The task is to tune the biaxial strain in the (001) plane for In3As2P (I-4m2) until its density is 5.26 g/cm³, give or take 0.01 g/cm³. Each run is a PBEsol calculation in VASP 6.6.1. Runs are possible only at -1.5, 0, +1.5 and +3 %.

First run: 0 %. Result: 5.33 g/cm³. We try +3 % next, because the value is too high and stretching a crystal usually lowers its density. The run gives 5.21 g/cm³. Draw a straight line through the last two points. It hits the target near +1.8 %. The next run is at +1.5 % and gives 5.26 g/cm³. Close enough. The search stops after three runs.